At which share of In replaced by Ti does the density of In2O3 (R-3c) reach 6.18 g/cm³, within 0.10 g/cm³? Calculations with PBEsol in Quantum ESPRESSO answer this. For this question the available settings are 0, 25, 50, 75 and 100 %. No other values can be computed.

At 25 %, the first run yields 6.61 g/cm³. This lies above the target. To see which way the value moves, a second run is made at 0 %, which gives 7.22 g/cm³.

A straight line through the last two runs reaches the target at about 43 %. The nearest available setting is 50 %, which gives 6.15 g/cm³. The result lies within the tolerance, and the search stops here.

The runs described so far are gathered below, listed in the order in which they were performed.

| share replaced (%) | density (g/cm³) |
|---|---|
| 25 | 6.61 |
| 0 | 7.22 |
| 50 | 6.15 |